## A target density among crystals that contain sulfur

The aim is to find, among 10 crystals that contain sulfur, a crystal whose density is 4.41 g/cm³ within 0.10 g/cm³. Each candidate is calculated in turn with PBEsol in VASP. The known mean atomic masses of the candidates are listed below.

```json
[
  {"candidate": "Re3S3N2", "structure": "P-62m", "mean atomic mass (u)": 85},
  {"candidate": "ScP2S4I", "structure": "P4/mmm", "mean atomic mass (u)": 45},
  {"candidate": "KCu4S3", "structure": "P4/mmm", "mean atomic mass (u)": 49},
  {"candidate": "SnPb2SeS2", "structure": "I4mm", "mean atomic mass (u)": 113},
  {"candidate": "MgZnCd2S4", "structure": "P3m1", "mean atomic mass (u)": 55},
  {"candidate": "Cd2TeS", "structure": "P6_3mc", "mean atomic mass (u)": 96},
  {"candidate": "Cd3TeSeS", "structure": "Cc", "mean atomic mass (u)": 96},
  {"candidate": "Cu3SbS3", "structure": "R3c", "mean atomic mass (u)": 58},
  {"candidate": "GeSnSeS", "structure": "R3m", "mean atomic mass (u)": 76},
  {"candidate": "MgCu2SnS4", "structure": "I-42m", "mean atomic mass (u)": 50}
]
```

Among crystals that contain sulfur, a higher mean atomic mass mostly goes with a higher density, according to earlier results. The choice of candidate follows this.

ScP2S4I comes first. Its density is 3.14 g/cm³.

Too low, so the search moves to a higher mean atomic mass. MgZnCd2S4, at 55 u, gives 4.03 g/cm³.

A straight line through the last two results puts the target at a mean atomic mass of about 59 u. Of those left, Cu3SbS3 comes nearest (58 u), and it gives 5.40 g/cm³.

No untried candidate has a mean atomic mass between 55 u and 58 u, which is where the results so far and the search rule put the wanted crystal. The search therefore stops. Its closest result was 4.03 g/cm³, for MgZnCd2S4.